The question here: at what biaxial strain in the (0001) plane does the minimum direct gap of Al8As5P3 (R3m) reach 1.86 eV, within 0.02 eV? We answer it with PBEsol calculations in VASP 6.6.1. In this set of calculations, runs are possible at -1, 0, +1 and +2 % and nowhere in between.

Our first calculation is at 0 %, and it gives 1.99 eV. Too high so far. A second run at -1 %, to learn the direction, gives 2.03 eV.

The value moved away from the target, so the next run is at +1 %, in the opposite direction, giving 1.87 eV. That is within the tolerance, so the search ends here after three runs.

Putting it all together, the runs appear below in the sequence they were carried out.

```
strain (%)  minimum direct gap (eV)
0                              1.99
-1                             2.03
1                              1.87
```